**Which of the crystals of space group P4/mmm has the wanted elastic constant C11?**

To find which of 11 crystals of space group P4/mmm has an elastic constant C11 of 52.0 GPa within 10.0 GPa, we run SevenNet-l3i5 calculations in SevenNet, one candidate at a time. From earlier calculations, we have the following values of mean nearest-neighbour distance for the candidates.

| candidate | mean nearest-neighbour distance (Å) |
|---|---|
| NaAu2N | 2.173 |
| Sr5AlIn4 | 3.494 |
| Ba2ScSbO6 | 2.198 |
| Sr3Hf2NbO9 | 2.225 |
| Ti2MnCo | 2.574 |
| YInP2 | 2.797 |
| KLaHf2O6 | 2.221 |
| BaTaNO2 | 2.241 |
| NaLaHf2O6 | 2.209 |
| RbLaHf2O6 | 2.230 |
| Al8NiCuW2 | 2.564 |

Earlier results for crystals of space group P4/mmm show that those with a larger mean nearest-neighbour distance mostly have a lower elastic constant C11, which helps guide the choice here.

1. Starting with Ti2MnCo, the calculation gives 276.9 GPa.
2. That is too high, so we turn to a crystal with a larger mean nearest-neighbour distance: Sr5AlIn4, whose mean nearest-neighbour distance is 3.494 Å. It gives 34.8 GPa.
3. Since the result is below the target, the next candidate should have a smaller mean nearest-neighbour distance. We pick YInP2 (2.797 Å), which gives 124.2 GPa.

No untried candidate has a mean nearest-neighbour distance between 2.797 Å and 3.494 Å, which is where the results so far and the search rule place the wanted crystal. The search therefore ends here without a hit, with Sr5AlIn4 closest at 34.8 GPa.